**Searching crystals of space group P-6 for a given Debye temperature**

This section looks for one among 12 crystals of space group P-6 with a Debye temperature of 325.9 K, within 20.0 K. Candidates are calculated one at a time with PBEsol in the unnamed plane-wave code. For each candidate, the mean nearest-neighbour distance is already known from earlier calculations. The following table gives these values.

```
candidate,mean nearest-neighbour distance (Å)
Hf3Si3N8,1.8266
Ca3Ag3As2P,2.7524
Ba3Na3Bi2P,3.2367
Pt6SiGe2,2.4617
HfTaVN3,2.0924
TaWMoP3,2.4571
Ba3Na3BiP2,3.1558
TaReMoP3,2.4437
ZrTaVN3,2.0947
TaNbVN3,2.0491
TaMoC2,2.1033
TiTaVN3,2.0004
```

For crystals of space group P-6, a larger mean nearest-neighbour distance mostly goes with a lower Debye temperature. The search uses this as a guide. The first candidate is TaReMoP3. Its Debye temperature comes out as 486.8 K. The value is too high. So the search moves to a larger mean nearest-neighbour distance. The next candidate is Ca3Ag3As2P (2.7524 Å), which gives 337.0 K. The value is close enough to 325.9 K. This crystal is therefore the answer.